Which strain along [0001] under uniaxial stress gives Gd2SeO2 (P-3m1) the volume per atom we want?

I want the volume per atom of Gd2SeO2 (P-3m1) to come to 17.896 Å³, within 0.008 Å³, and I search for the strain along [0001] under uniaxial stress that achieves this with SevenNet-l3i5+D3(BJ) calculations in SevenNet 0.13.0. Runs are available at -0.75, 0, +0.75 and +1.5 % and at no other setting.

I start at 0 % and get 17.781 Å³. The value so far is too low. Since stretching a crystal usually gives it more volume, I know which side to search on, and I try +0.75 % next. It gives 17.837 Å³. Drawing a straight line through the last two results, I expect the target near +1.54 %. I run the closest available setting, +1.5 %, and get 17.894 Å³. This is within the tolerance of the target, so I stop here after three runs.